A wanted net spin moment per atom for Zr6MnTe2 (P-62m) by adjusting the biaxial strain in the (10-10) plane

Sought: the biaxial strain in the (10-10) plane that brings the net spin moment per atom of Zr6MnTe2 (P-62m) to 0.188 μB, within 0.006 μB. Each run uses PBE in VASP. Runs are restricted to -3, -1.5, 0, +1.5 and +3 %, and the search is confined to these settings.

Starting at 0 %, the result is 0.163 μB.

The value is too low. One run gives no direction, so the next run is at +1.5 %, giving 0.190 μB.

This is within the tolerance. The search is complete after two runs.

By interpolation between runs, the exact value 0.188 μB corresponds to about +1.39 %.